## Finding the biaxial strain in the (001) plane that gives Ba2ZrSnO6 (P4/mmm) a chosen band gap

Runs with r2SCAN in the unnamed plane-wave code are used to find the biaxial strain in the (001) plane that brings the band gap of Ba2ZrSnO6 (P4/mmm) to 2.769 eV, within 0.020 eV. The crystal structures come from an earlier relaxation with PBE. The choice is limited to -1.2, 0, +1.2 and +2.4 %, since runs are possible only there.

Starting at 0 %, the value is 2.665 eV. Too low, but a single run gives no direction. A second run at +2.4 % gives 2.438 eV. A linear estimate from the last two runs puts the target near -1.1 %. The closest available setting is -1.2 %, which gives 2.776 eV. The search therefore ends, since the result is within the tolerance.